Question: at what biaxial strain in the (001) plane is the Fermi velocity of SiGe (P2/c) equal to 10.5 ×10⁵ m/s, within 0.1 ×10⁵ m/s? Method: PBE calculations with GPAW. Keep in mind that runs can be done at 0, +1.5, +3 and +4.5 % and nowhere in between.

We start at 0 % and get 10.7 ×10⁵ m/s. The first result, taken at an end of the range, was too high. That leaves settings on one side only, so we go on with +1.5 %, which yields 10.4 ×10⁵ m/s. This meets the target within the tolerance, and the search ends.